Finding the share of Cs replaced by K that gives Cs2PbO3 (Cmcm) a target lattice parameter a

I searched for the share of Cs replaced by K at which the lattice parameter a of Cs2PbO3 (Cmcm) comes to 10.605 Å, with a tolerance of 0.060 Å, running PBEsol in Quantum ESPRESSO. I can only run the calculations at 0, 25, 75 and 100 %, so the answer has to come from one of those settings.

My first run was at 100 %, which gives 10.446 Å. A run at one limit of the range gave a value that is too low. The search can only move inward from there. Next comes 25 %, with a result of 11.101 Å. From a linear estimate on the last two runs, the target should be at about 82 %. I went with 75 %, the nearest option, and it gives 10.755 Å. Between the neighbouring settings 75 % and 100 %, the result crosses 10.605 Å, yet both miss the tolerance. The best I have is 75 %, at 10.755 Å. If you draw a straight line between the two, it reaches 10.605 Å at about 87 %.